### Screening films that contain antimony for a target ionisation energy

Which of 10 films that contain antimony has an ionisation energy of 4.741 eV, within 0.040 eV? Calculations with PBE in VASP 6.6.1 are run for one candidate at a time.

For each candidate, earlier calculations provide the band gap. They are summarised below.

```
candidate          crystal structure                    film  band gap (eV)
LiSbSe2(010)                      Cm                   8.6 Å          0.431
In5Sb3P2(110)                      –  12 Å, P at the surface          0.266
InAu2BiSb2(11-20)                R3m                   4.6 Å          0.499
Al3Sb2P(100)                   I-4m2                   8.5 Å          0.676
In5SbAs2P2(100)                 Imm2                   6.6 Å          0.596
CuSbS2(010)                     Pnma                   3.8 Å          0.777
BaCd2Sb2(11-20)                P-3m1                   7.3 Å          0.443
Zr2Rh2BiSb(11-20)                R3m                   9.0 Å          0.221
Sn2Sb2Se5(010)                    Cm                   8.9 Å          0.204
Al4Sb2AsP(11-20)                 R3m                   4.2 Å          1.726
```

Among films that contain antimony, the band gap and the ionisation energy mostly rise together, according to earlier results. The search uses this relation.

1. The first candidate is In5SbAs2P2(100). Its ionisation energy comes out as 4.971 eV.
2. Since the result is too high, a candidate with a smaller band gap is chosen. LiSbSe2(010) has a band gap of 0.431 eV and gives 4.948 eV.
3. The result is above the target. Moving to a smaller band gap leads to In5Sb3P2(110), whose band gap is 0.266 eV. The calculation gives 4.739 eV.

This crystal is therefore the one sought, and the search ends.